The thickness of a film with (11-20) faces required for the mean nearest-neighbour distance of WC (WC type) to reach 2.150 Å, within a tolerance of 0.002 Å, is located by a series of PBE runs in Quantum ESPRESSO 7.5. Runs could be performed at 5.8, 7.3, 8.8 and 10.2 Å only.

The search is started at 7.3 Å, where 2.127 Å is obtained. Being too low, this value is followed by a second run at 10.2 Å, which is needed to determine the direction of change and gives 2.149 Å. With this value, the target of 2.150 Å is reached within the tolerance after two runs, and the search was stopped.